# Target lattice parameter a for CaC2 (I4/mmm): search over pressure

Calculations with r2SCAN in GPAW are used to determine the pressure at which the lattice parameter a of CaC2 (I4/mmm) equals 3.85 Å, within 0.02 Å. Calculations are available only at the following settings: 0, 5, 10, 15 and 20 GPa.

At 5 GPa, the first run yields 3.75 Å. It is known that pressure usually shortens the lattice parameters. As the value was too low, the search moved to 0 GPa, and the result was 3.86 Å. The result agrees with the target of 3.85 Å within the tolerance, so no further runs were made.